At which biaxial strain in the (11-20) plane does the mean nearest-neighbour distance of V2MnCoAs2 (R3m) come to 2.3006 Å, within 0.0050 Å? This is answered by PBE calculations carried out in the unnamed code. The settings available for runs are limited to -4.5, -3, -1.5 and 0 %.

A first run is made at 0 %, giving 2.3594 Å. It is known that stretching a crystal usually moves its atoms apart. With the current value too high, -3 % was therefore chosen next, and 2.3001 Å was obtained. The target of 2.3006 Å is thus met within the tolerance, and the search is concluded after two runs.